A search for a given Debye temperature among crystals of space group R3m that contain sulfur

Task: among 10 crystals of space group R3m that contain sulfur, find one with a Debye temperature of 199.1 K, within 6.0 K. Each candidate is calculated separately with LDA in VASP 6.6.1.

The mean atomic mass of each candidate is already known and is listed below:

```
candidate,mean atomic mass (u)
Zn3CdSe3S,72.19
Zn2SeS,60.45
Cd2SeS,83.96
AlCuSeS,50.39
Be3CdSe3S,51.05
Mg2SeS,39.91
MgHgS2,72.25
GeS,52.34
Sn4SeS7,64.85
Zn3Cd2Se2S3,67.51
```

Earlier results for crystals of space group R3m that contain sulfur show that those with a higher mean atomic mass mostly have a lower Debye temperature, and this guides the choice.

1. We start with GeS. Its Debye temperature comes out as 374.2 K.
2. That is too high, so the next candidate should have a higher mean atomic mass: MgHgS2, with 72.25 u. It gives 212.3 K.
3. Too high. A higher mean atomic mass is needed, so Cd2SeS (83.96 u) is next, giving 202.0 K.

Here the search ends, since this is the crystal we wanted.